Problem: which of 10 crystals that contain selenium has a refractive index of 2.11 within 0.03? The refractive index is calculated one candidate at a time with PBEsol in VASP. Earlier calculations give the following values of band gap for the candidates.

```
candidate,band gap (eV)
Ca5Se4S (Immm),1.89
SeO2 (P2_12_12_1),3.16
Mg6TeSeO12 (R-3),2.61
VCu3SeS3 (R3m),0.96
Ga4SeS3 (Pm),1.68
Mg4TeSe2S (I-42m),2.36
MgSe (P4_2/mnm),2.51
TaCu3Se2S2 (Cmm2),1.65
Be4Se3S (P-43m),2.38
LaSeF (P6_3/mmc),1.56
```

In earlier results for crystals that contain selenium, the refractive index mostly falls as the band gap rises: a larger band gap goes with a lower refractive index. The candidates are chosen accordingly.

Ca5Se4S is calculated first. Its refractive index is 2.39. Too high. Next: MgSe, with a larger band gap (2.51 eV). Result: 2.13. With this result the crystal matches the target of 2.11 within the tolerance, and the search stops.